### Locating a target transverse speed of sound for SnTe (rock salt) by scanning the share of Sn replaced by Pb

Using CP2K at the PBE level, we search for the share of Sn replaced by Pb that brings the transverse speed of sound of SnTe (rock salt) to 1.85 km/s within 0.02 km/s. The accessible settings are limited to 0, 25, 50, 75 and 100 %.

A first calculation at 25 % returns 2.02 km/s. This is too high, and one run does not indicate the direction, so a second run at 75 % follows. It gives 1.84 km/s. Agreement with the target of 1.85 km/s is within the tolerance, which concludes the search after two runs.